Task: find the share of Cs replaced by K at which the effective electron mass of CsF (rock salt) reaches 0.52 mₑ, within 0.01 mₑ. Each trial is an r2SCAN calculation in VASP. The settings that can be run are 0, 25, 50, 75 and 100 %, and nothing in between.

A first calculation at 100 % yields 0.54 mₑ. Since the starting setting was an extreme one and its result came out too high, the search can only move in one direction. Trying 50 % gives 0.49 mₑ.

The last two runs, joined by a straight line, point to about 80 %. At 75 %, the nearest setting available, the result is 0.52 mₑ. That is close enough to 0.52 mₑ to lie within the tolerance, so the search stops after three runs.

For reference, here are the runs just described, listed in the order in which they were done.

```
share replaced (%)  electron mass (mₑ)
100                               0.54
50                                0.49
75                                0.52
```